An elastic constant C33 of 135.8 GPa, with a tolerance of 9.0 GPa, is to be found among 14 crystals that contain calcium. Each candidate is calculated separately with SevenNet-l3i5 in SevenNet 0.13.0. From earlier calculations, volume per atom is available for every candidate and is given in the table below.

```
candidate	structure	volume per atom (Å³)
BaCa4Si3	P4/mmm	30.135
BaCaW2S6	P4/mmm	22.150
SrCaW2O8	I-4	14.488
CaNb2PbO6	P4/mmm	13.616
SrCaSn2O6	P4/mmm	13.671
SrCaCu2O4	P4/mmm	12.785
Ca3MnO4	P4/mmm	13.485
SrCaCu2S4	P4/mmm	20.458
Ca2ZrPbO6	P4/mmm	14.826
CaSc2HfO6	R3	12.748
SrCaCu2Se4	P4/mmm	23.181
Ca2TiNbO6	P4/mmm	12.576
CaZrNi2Sb2	R3m	20.664
CaHfSO2	P4/mmm	17.210
```

For crystals that contain calcium, earlier results show that a larger volume per atom mostly goes with a lower elastic constant C33. This was used to guide the choice. The first candidate is Ca2TiNbO6, for which an elastic constant C33 of 331.1 GPa is obtained. Too high a value is obtained, so the search moves to a larger volume per atom. SrCaCu2Se4, at 23.181 Å³, gives 79.0 GPa. The linear estimate based on the last two points gives a volume per atom of about 20.792 Å³. Among the candidates not yet calculated, CaZrNi2Sb2 is closest at 20.664 Å³. It gives 107.6 GPa. A straight line through the last two results puts the target at a volume per atom of about 18.182 Å³. Of the remaining candidates, CaHfSO2 comes nearest (17.210 Å³), and it gives 135.2 GPa. This crystal meets the tolerance and is the one that was looked for.